### In2SbAs (C222): setting the mean nearest-neighbour distance through the choice of strain along [100] under uniaxial stress

The question is at which strain along [100] under uniaxial stress the mean nearest-neighbour distance of In2SbAs (C222) reaches 2.916 Å, within 0.001 Å. I approached it with PBE calculations in Quantum ESPRESSO. Calculations can only be run at the following settings: -1.5, -1, -0.5 and 0 %.

At -0.5 %, the calculation gives 2.920 Å. Because the result is too high and the trend is not yet known, I ran a second calculation at -1.5 %. The result was 2.926 Å. Linearly, the target would be reached at about +0.17 %. The nearest setting available is 0 %, and it yields 2.917 Å. The result is within the tolerance, which ends the search after three runs.